We look for a crystal with a maximum zone-centre phonon frequency without LO shift of 483.39 cm⁻¹, allowing 30.00 cm⁻¹, among 15 crystals of space group C2/m. One candidate at a time is calculated with PBE in SIESTA.

Earlier calculations give the mean nearest-neighbour distance for every candidate, as listed below.

| candidate | mean nearest-neighbour distance (Å) |
|---|---|
| Ba2LaNbO6 | 2.20 |
| InCdS2Br | 2.66 |
| Na6LiCuS4 | 2.52 |
| Ni2Cu3 | 2.49 |
| LiAg3I4 | 3.07 |
| LiAg3Cl4 | 2.71 |
| Al2CuAg2 | 2.75 |
| Na6ZnCd2 | 3.02 |
| Cu6Pt | 2.55 |
| Sr2HfSnO6 | 2.18 |
| HgSiO3 | 1.85 |
| In3Ge2 | 3.10 |
| In2Sn5 | 3.26 |
| Na4PtRuSb4 | 2.87 |
| Na6LiAuS4 | 2.57 |

To choose among the candidates, we use what earlier results for crystals of space group C2/m show: a larger mean nearest-neighbour distance mostly comes with a lower maximum zone-centre phonon frequency without LO shift. First calculated is Na6ZnCd2, and the result is 173.22 cm⁻¹. Since the result lies below the target, we turn to a crystal with a smaller mean nearest-neighbour distance. This is Na6LiCuS4, at 2.52 Å, and it gives 485.57 cm⁻¹. That is within the tolerance of the target, and this crystal is the one we wanted.